## Solving for the biaxial strain in the (010) plane at which Te2H3C4NO (P-1) reaches a target density

The biaxial strain in the (010) plane is varied for Te2H3C4NO (P-1). The aim is a density of 3.748 g/cm³, with a tolerance of 0.010 g/cm³. The unnamed code computes each run with HSE06+D3(BJ). We can run the calculation at -2, -1, 0, +1 and +2 %, and at no other setting.

The first run is at -1 %. It gives 3.693 g/cm³. The value so far is too low. We know that stretching a crystal usually lowers its density. The next setting is therefore -2 %. It gives 3.754 g/cm³. The target of 3.748 g/cm³ is met within the tolerance. The search stops here.